### On the share of Si replaced by Ge at which Si (diamond) attains a set density

At which share of Si replaced by Ge does the density of Si (diamond) come to 2.8 g/cm³, within 0.2 g/cm³? Calculations with PBEsol, run in GPAW, are used to answer this. Calculations are possible at 0, 25, 50, 75 and 100 % and at no other setting.

At 25 %, the first result is 3.1 g/cm³. The result exceeds the target. To learn the direction, a second run is made at 75 %. It gives 4.6 g/cm³. The step went the wrong way, so 0 %, on the other side, is tried next. It gives 2.3 g/cm³. 0 % and 25 % are neighbouring settings. The target of 2.8 g/cm³ lies between their results, but neither is within the tolerance. The closest is 25 %, with 3.1 g/cm³. Linear interpolation between the two results puts the target at about 16 %.